Which share of Fe replaced by Co gives Fe2Si (P-3m1) a density of states near the Fermi level of 0.906 states/eV per atom, within 0.020 states/eV per atom? Runs with PBEsol in the unnamed plane-wave code settle it. You can run the calculation at 0, 50, 75 and 100 %, but at no other setting.

A first calculation at 100 % yields 1.088 states/eV per atom. Since the first run, at an extreme setting, came out too high, the search can only move in one direction. 50 % is next and yields 0.784 states/eV per atom. A straight line through the last two results points to roughly 70 %. We take 75 %, the nearest setting available, and get 0.904 states/eV per atom. That meets the target 0.906 states/eV per atom within the tolerance. Search complete after three runs.